We ask at which biaxial strain in the (001) plane the density of Zr4Hf3C2N5 (I4mm) reaches 9.801 g/cm³, within 0.020 g/cm³, and answer this with PBEsol calculations in VASP. Runs are available at -0.8, 0, +0.8 and +1.6 % and at no other settings.

Beginning at 0 %, we find 9.937 g/cm³.

The value so far is too high. Since stretching a crystal usually lowers its density, the next run moved to +0.8 %, which gave 9.812 g/cm³.

This is close enough to 9.801 g/cm³ to satisfy the tolerance, and the search stops at this point.